The goal is a minimum direct gap of 3.71 eV for ZrHfO4 (P-4m2), within 0.03 eV. We vary the biaxial strain in the (001) plane and calculate with PBE in SIESTA. Calculations are available only at 0, +1, +2 and +3 %.

At 0 %, the result is 4.23 eV. The search began at an end of the available settings. That result exceeds the target. The next candidate is +2 %, on the only side left. It yields 3.90 eV. A straight line through the last two points meets the target near +3.2 %. We take +3 %, the nearest setting, which gives 3.69 eV. It matches the target of 3.71 eV within the tolerance. No further runs are needed.

All runs described above are listed below in order.

| strain (%) | minimum direct gap (eV) |
|---|---|
| 0 | 4.23 |
| 2 | 3.90 |
| 3 | 3.69 |